The band gap of BaAlSiH (P3m1) is to be brought to 0.642 eV, within 0.005 eV. The required biaxial strain in the (0001) plane is found by runs with PBEsol, done in Quantum ESPRESSO. Runs are possible only at -2.4, -1.6, -0.8 and 0 %.

A first run at 0 % gives 0.600 eV. Too low a value was returned by the first run. That run had been made at an extreme setting. For this reason the remaining candidates all lie on one side, and −0.8 % is taken next. The result is 0.639 eV. The target of 0.642 eV is therefore reached within the tolerance. The search stops here.